The aim is the pressure that brings the mean nearest-neighbour distance of Pt (fcc) to 2.8165 Å, within 0.0030 Å. Calculations with LAK in VASP 6.6.1 answer this. Runs exist for 0, 4, 8 and 16 GPa and for no other setting.

Starting at 0 GPa, the result is 2.8315 Å.

The value so far is too high. Since pressure usually brings the atoms closer together, the next setting is 8 GPa, which gives 2.7988 Å.

A straight line through the last two runs reaches the target at about 3.7 GPa. The nearest available setting, 4 GPa, gives 2.8144 Å.

The target of 2.8165 Å is thus met within tolerance, after three runs.